Which of the crystals of space group Imm2 that contain arsenic had the minimum direct gap we wanted

We had 14 crystals of space group Imm2 that contain arsenic and wanted one with a minimum direct gap of 0.68 eV, give or take 0.07 eV. Each candidate took its own r2SCAN calculation in VASP, one after the other.

The table below gave the mean atomic mass of each candidate, known before the search started.

```
candidate    mean atomic mass (u)
Al2Ga3Sb4As                 82.51
GaIn2As2P                   80.03
In3As2P                     87.55
Al2Ga3As2P3                 50.59
B3AsP2                      28.22
Al2GaAs3                    58.08
GaIn2SbAs2                  95.16
Ga3AsP2                     57.67
Al3BiAs2                    73.30
Ga2InAs2P                   72.51
Al2InAsP2                   50.94
GaInBAs3                    70.02
Ga3SbAs2                    80.13
Ga2BAs2P                    55.18
```

We relied on a trend from earlier results for crystals of space group Imm2 that contain arsenic: a higher mean atomic mass mostly came with a smaller minimum direct gap. Our first calculation was for Ga2BAs2P and gave a minimum direct gap of 0.91 eV. To bring the value down, the next pick had a higher mean atomic mass. It was Al2GaAs3, whose mean atomic mass was 58.08 u, and the result was 1.99 eV. Against the rule, Al2GaAs3 ended up further from the target, a reminder that mean atomic mass was not everything. We carried on. With the result above the target, we chose GaIn2SbAs2, which had a higher mean atomic mass at 95.16 u, and got 0.16 eV. Joining the last two results with a straight line, we put the target at a mean atomic mass of roughly 84.62 u. We took Al2Ga3Sb4As, the closest one left at 82.51 u, and got 0.65 eV. That matched the target of 0.68 eV, and the search ended after four runs.